For BN (zinc blende), where does the Young's modulus hit 289.5 GPa, to within 30.0 GPa, as we vary the share of B replaced by Ga? We find out with PBEsol in VASP 6.6.1. Now, runs can be done at 0, 25, 50, 75 and 100 %, but not at any other setting.

First we try 50 %. That gives 440.0 GPa. That's above the target. Since one run can't tell us the direction, we add a run at 0 %, which gives 873.3 GPa. From the last two runs, a straight line suggests about 67 %. So 75 % is next, being the nearest we have, and it comes out at 343.9 GPa. The last step helped but fell short, so the next run is at 100 %, further along. It gives 268.5 GPa. This lands close enough to 289.5 GPa, so we are done after four runs. For exactly 289.5 GPa, interpolation between the runs gives about 93.0 %.